# Setting the volume per atom of Sn2SeS3 (Cm) through the biaxial strain in the (100) plane

The question here is at which biaxial strain in the (100) plane the volume per atom of Sn2SeS3 (Cm) reaches 23.712 Å³, within 0.050 Å³. I answered it with PBE+D3(BJ) calculations in VASP 6.6.1. I should say that runs are possible at -1.2, 0, +1.2 and +2.4 % and at nothing in between.

The first run, at 0 %, gave 23.367 Å³.

The value so far is too low. Since stretching a crystal usually gives it more volume, the next setting belongs on the side that corrects this, so I tried +1.2 %, which gives 23.681 Å³.

That meets the target within the tolerance, so there was no need to go further. In all, the search used two runs.